## MgCdSn2O6 (R3): the biaxial strain in the (11-20) plane that gives the wanted in-plane stress

Calculations with MACE-MPA-0 in MACE are used to find the biaxial strain in the (11-20) plane at which MgCdSn2O6 (R3) has an in-plane stress of 2.314 GPa, to within 0.500 GPa. No settings other than -2.4, -1.2, +1.2 and +2.4 % were considered in the runs.

Starting at +2.4 %, a value of 4.778 GPa is obtained. So far the value is too high. +1.2 % is tried next, since more stretching needs more tensile stress. It gives 2.514 GPa. With this, the tolerance is satisfied. In total, two runs were made.